The aim is to find, among 12 films that contain aluminium, a crystal whose surface energy is 0.760 J/m² within 0.030 J/m². Each candidate is calculated in turn with r2SCAN in GPAW 26.7.0.

Previous calculations give the mean nearest-neighbour distance of all candidates. They are shown in the following table.

```
candidate          crystal structure    film  mean nearest-neighbour distance (Å)
AlGaS3(001)                     C2/m   6.8 Å                                2.242
Al2BAsP2(100)                  I-4m2   7.3 Å                                2.185
AlIn2As2P(010)                  Imm2  18.7 Å                                2.488
AlAs(110)                zinc blende   6.1 Å                                2.438
NaAlSi(100)                   P4/nmm  10.3 Å                                2.709
AlTlAsP(11-20)                  P3m1   6.2 Å                                2.442
Al2Pd(311)              antifluorite   3.6 Å                                2.433
AlCuRu(110)             half-Heusler   4.0 Å                                2.426
AlP(11-20)                  wurtzite   9.7 Å                                2.335
AlGa2Sb2As(11-20)               P3m1   4.2 Å                                2.506
AlGaSbAs(11-20)                 P3m1   4.2 Å                                2.449
AlInAs2(10-10)                 P-3m1   6.7 Å                                2.657
```

The choice of candidates is guided by earlier results for films that contain aluminium. In these, the surface energy is mostly lower when the mean nearest-neighbour distance is larger.

The first calculation, for AlTlAsP(11-20), gives 0.527 J/m². The value lies below the target. The next choice is AlCuRu(110), with a smaller mean nearest-neighbour distance of 2.426 Å. It gives 1.380 J/m². The value lies above the target. The next choice is AlAs(110), with a larger mean nearest-neighbour distance of 2.438 Å. It gives 0.911 J/m². The search ended without a match after three runs. Based on the results so far and the search rule, the sought crystal should have a mean nearest-neighbour distance between 2.438 Å and 2.442 Å. None of the untried candidates falls in this range. The closest result was that of AlAs(110), with 0.911 J/m².